**Matching a target density within crystals that contain mercury**

The aim is to find which of 14 crystals that contain mercury has a density of 7.8 g/cm³ within 0.1 g/cm³. Calculations with PBEsol in the unnamed code treat the candidates one after the other.

We list the known mean atomic mass of the candidates below.

```
candidate	structure	mean atomic mass (u)
KHg2	Imma	146.76
Hg2SeS	I-42d	128.05
Cu2HgSnS4	I-42m	71.83
Cd4HgTe3Se2	R3m	119.10
Cs2HgPBr6	P4/mmm	97.68
In3Hg5O4	Cm	117.62
Be4HgSe4S	Imm2	58.46
Mg2Cd2HgTeSe4	C2	91.75
Cd3HgS4	P3m1	83.26
Cu2HgSnTe4	I-42m	119.60
Mg2ZnHgS4	P4mm	55.35
Zn3HgTe4	P6_3mc	113.39
Mg3HgTe4	P-43m	97.99
Mg2CdHg2Te5	Imm2	120.02
```

We select candidates using earlier results for crystals that contain mercury, in which a higher mean atomic mass mostly accompanies a higher density.

We start with Cu2HgSnS4 and obtain a density of 5.7 g/cm³. This is too low, so we turn to a crystal with a higher mean atomic mass: Zn3HgTe4, with a mean atomic mass of 113.39 u, gives 6.4 g/cm³. Since the result is too low, the next candidate has a higher mean atomic mass. KHg2 (146.76 u) gives 8.1 g/cm³. The result lies above the target, which points to Hg2SeS with its lower mean atomic mass of 128.05 u. It yields 7.9 g/cm³. This makes it the crystal sought, and the search stops here.